The aim is to identify which of 11 crystals that contain hafnium has a formation energy of -1.74 eV/atom within 0.10 eV/atom. Candidates are calculated one after another with r2SCAN in VASP 6.6.1.

Earlier calculations provide the mean nearest-neighbour distance for each candidate. These values are collected below.

| candidate | structure | mean nearest-neighbour distance (Å) |
|---|---|---|
| HfPbSb2S2 | P4mm | 2.7025 |
| Zr2HfO6 | P-3m1 | 2.1872 |
| BaHfSb2O8 | P-3m1 | 1.9648 |
| ZrHf2GeO8 | I-42m | 1.9417 |
| ZrHf2MoO8 | P-42m | 2.0517 |
| HfMoN | I-4m2 | 2.1644 |
| HfNbPb2O6 | P4/mmm | 2.2010 |
| HfNbO4 | P2_12_12 | 1.9947 |
| HfTi2TaSi4 | Pmmm | 2.6155 |
| HfPdSi | half-Heusler | 2.6113 |
| HfTe | NiAs type | 2.8988 |

Candidates are selected using a trend found in earlier results for crystals that contain hafnium: those with a larger mean nearest-neighbour distance mostly have a higher formation energy.

The search starts with ZrHf2GeO8, which gives -3.37 eV/atom.

A larger mean nearest-neighbour distance is sought in the next candidate because the last result lies below the target. This leads to HfNbPb2O6, with 2.2010 Å, which gives -2.50 eV/atom.

The last result falls short of the target. A candidate with a larger mean nearest-neighbour distance is therefore calculated: HfPdSi (2.6113 Å), which yields -0.80 eV/atom.

The search was ended at this stage. According to the guiding rule and the values computed so far, a mean nearest-neighbour distance between 2.2010 Å and 2.6113 Å would be required. None of the untried candidates has a mean nearest-neighbour distance in that range. The closest value, -2.50 eV/atom, was obtained for HfNbPb2O6.